**Adjustment of strain along [100] under uniaxial stress toward a set uniaxial stress for Ti2CN (P4/mmm)**

The aim was to find the strain along [100] under uniaxial stress at which the uniaxial stress of Ti2CN (P4/mmm) reached -2.78 GPa, within 0.60 GPa. Calculations with PET-MAD-S 1.6 in UPET were used. Runs were possible only at -1.6, -0.8, +0.8 and +1.6 %.

A first calculation at -1.6 % returned -6.48 GPa.

It is known that more stretching needs more tensile stress. Because the current value was too low, -0.8 % was chosen next. It gave -3.17 GPa. This was close enough to -2.78 GPa to end the search. In total it took two runs.